We want the volume per atom of ZrTiN2 (P4/mmm) to come to 11.056 Å³, within 0.005 Å³, and ask which strain along [001] under uniaxial stress achieves this. The answer comes from PET-OMat-S calculations in UPET. The choice is restricted to -0.5, 0, +0.5 and +1 %, since these are the only settings at which a run can be made.

The first run, at 0 %, gives 11.023 Å³.

So far the value is too low. Physics gives a clear hint here: stretching a crystal usually gives it more volume. Following that hint, we move to +0.5 % and obtain 11.055 Å³.

This meets the tolerance, and no further runs are needed.